The density of Ni4Si3Ge (Pm) as a function of biaxial strain in the (001) plane

At which biaxial strain in the (001) plane does the density of Ni4Si3Ge (Pm) come to 6.47 g/cm³, within 0.01 g/cm³? We answer this with PBE calculations in VASP. Runs are available at -1.6, -0.8, 0, +0.8 and +1.6 % and at no other setting.

At 0 %, the first calculation yields 6.45 g/cm³. It is known that stretching a crystal usually lowers its density. As the present result is too low, the search continues with −0.8 % and finds 6.50 g/cm³. Settings −0.8 % and 0 % are neighbours, and their results enclose the target of 6.47 g/cm³. Neither result lies within the tolerance, so the search stops without a match. The nearest result belongs to 0 % (6.45 g/cm³), and a straight line between the two reaches 6.47 g/cm³ at roughly −0.32 %.